Among 9 crystals that contain cadmium, we look for one that reaches a Young's modulus of 26.6 GPa, within 2.0 GPa, calculating each candidate with rVV10 in the unnamed plane-wave code.

The table below lists the volume per atom of every candidate, taken from earlier calculations.

| candidate | structure | volume per atom (Å³) |
|---|---|---|
| CdCoSe2 | P-4m2 | 24.255 |
| CdI2 | CdI2 type | 36.528 |
| CaCdPF | P4/nmm | 18.803 |
| CdGe2Br6 | P-3m1 | 29.840 |
| CdPSe3 | R-3 | 25.446 |
| ZnCdC2N4 | R-3m | 12.302 |
| Cd2SeS | P4/mmm | 22.580 |
| Al2Cd2Se5 | P-3m1 | 25.454 |
| Cd2AsPSe6 | R3 | 26.047 |

Earlier results for crystals that contain cadmium guide the search. In these crystals, the Young's modulus is mostly lower when the volume per atom is larger.

We begin with Cd2SeS and obtain 80.3 GPa. Since the value is too high, we choose CdI2, with a larger volume per atom of 36.528 Å³. The calculation gives 22.5 GPa. The result lies below the target. We therefore turn to Cd2AsPSe6, whose volume per atom of 26.047 Å³ is smaller, and obtain 38.2 GPa. This is too high, so the next candidate has a larger volume per atom: CdGe2Br6, with 29.840 Å³. It gives 25.4 GPa. With this result, the search has found the crystal it needs.